# Finding the volume per atom that gives a target pressure for Cr (Pm-3m)

The aim is the volume per atom at which Cr (Pm-3m) has a pressure of −5.8 GPa (tolerance 2.0 GPa). Runs were done with BLYP in the unnamed plane-wave code. There are no runs outside 12.21, 12.741, 13.272, 14.333 and 14.864 Å³, so intermediate settings cannot be checked.

I began at 12.741 Å³ and got 8.4 GPa. Current result: too high. A smaller volume means a higher pressure, so the correction points one way, and 13.272 Å³ is the next run. It gives 0.0 GPa.

That step went the right way but not far enough, so next is 14.333 Å³: −10.6 GPa. The search ends without a setting inside the tolerance. −5.8 GPa lies between the results of the neighbouring settings 13.272 Å³ and 14.333 Å³. Of the two, 14.333 Å³ is closer, with −10.6 GPa. Drawing a straight line between both results gives about 13.85 Å³ at the target.